The aim here is to find the pressure at which Ta3AlCo8 (C2/m) has a lattice parameter b of 5.255 Å, within 0.001 Å. The lattice parameter b was calculated with PBEsol in CP2K. The setting can take only the values 0, 1.5, 3 and 4.5 GPa, and no other values were available for the calculations.

Starting at 0 GPa, we obtain 5.265 Å.

At this point the value is too high. It is known that pressure usually shortens the lattice parameters. Following this, we chose 1.5 GPa, which gives 5.255 Å.

This is within the tolerance of the target, and the search ends here.